### Memo: share of Ni replaced by Pd needed to reach a target density for CoNi3Si2Ge2 (Pm)

Question: at which share of Ni replaced by Pd does the density of CoNi3Si2Ge2 (Pm) reach 7.42 g/cm³, within 0.04 g/cm³? Calculations with SevenNet-0 in SevenNet 0.13.0 are used to answer it. Only the following settings can be checked: 0, 33.3, 66.7 and 100 %.

First, at 0 %: 7.12 g/cm³. The first run used the setting at one end of the range, and its value came out too low. Only settings on one side remain, so 66.7 % is next. It gives 7.82 g/cm³. On a linear estimate the target lies at about 29 %. Running at the nearest available setting, 33.3 %, yields 7.42 g/cm³. Since this is within tolerance, the search ends after three runs.